# A wanted density of states near the Fermi level among films with (010) faces

The question is which of 14 films with (010) faces comes within 0.030 states/eV per atom of a density of states near the Fermi level of 0.332 states/eV per atom. Calculations with PBEsol in GPAW check one candidate at a time.

Each candidate already has a calculated mean nearest-neighbour distance. The values are these:

| candidate | crystal structure | film | mean nearest-neighbour distance (Å) |
|---|---|---|---|
| WMo(010) | Imma | 6.7 Å | 2.658 |
| TiGe2(010) | Immm | 5.3 Å | 2.675 |
| WMoO4(010) | Cmmm | 14.0 Å | 1.943 |
| ZrHf2C3(010) | Immm | 9.3 Å | 2.266 |
| W3Si5Ge(010) | Fmm2 | 20.5 Å | 2.561 |
| KBaSr2(010) | – | 13 Å, K at the surface | 4.080 |
| WSiGe(010) | Pmmn | 4.0 Å | 2.566 |
| TiNbSi4(010) | P2_1/m | 5.4 Å | 2.479 |
| TaNbC2(010) | C2/m | 4.7 Å | 2.161 |
| NiPdSiGe(010) | P2_1/m | 5.2 Å | 2.303 |
| TiNbGe2(010) | Cmmm | 4.7 Å | 2.607 |
| NbMn(010) | Cmmm | 11.1 Å | 2.535 |
| Sc2Pt3Si2(010) | Pbam | 4.3 Å | 2.519 |
| TiSi2(010) | Fddd | 4.1 Å | 2.462 |

In films with (010) faces, a larger mean nearest-neighbour distance usually comes with a higher density of states near the Fermi level, according to earlier results. The search relies on this.

The first candidate is WSiGe(010), with a density of states near the Fermi level of 1.089 states/eV per atom.

Since the value is too high, we choose WMoO4(010), whose mean nearest-neighbour distance is smaller at 1.943 Å. Its result is 0.345 states/eV per atom.

This crystal is the one the search looks for, and the search ends after two runs.